**The biaxial strain in the (100) plane at which PdRuGe2 (Pmn2_1) reaches a chosen strain normal to the plane**

At which biaxial strain in the (100) plane does PdRuGe2 (Pmn2_1) have a strain normal to the plane of 0.90 %, within 0.20 %? To find out, we run PET-OMat-S calculations in UPET at several settings. Here the available settings are -1.5, -0.75, +0.75 and +1.5 %, and results exist for no others.

A first calculation at −1.5 % yields 2.13 %.

We know that a crystal that is stretched in a plane usually gets thinner across it. With the value so far too high, this tells us to continue with −0.75 %, and that run yields 1.03 %. Since this lies within the tolerance of the target value, we stop here, having made two runs in total.